Finding the biaxial strain in its plane at which GeBi2Te4 (single layer) reaches a target film height

For GeBi2Te4 (single layer), the biaxial strain in its plane is varied until the film height comes to 10.69 Å, within 0.03 Å. The calculations use PBE in GPAW. Only the settings 0, +1.5, +3 and +6 % are available for runs.

Starting at +1.5 % gives 11.17 Å.

This is above the target. One run does not show which way to go, so a second run is made at +3 %. It gives 11.02 Å.

A straight line through the last two runs reaches the target at about +6.3 %. The nearest available setting is +6 %, which gives 10.70 Å.

This is within the tolerance, and the search ends after three runs.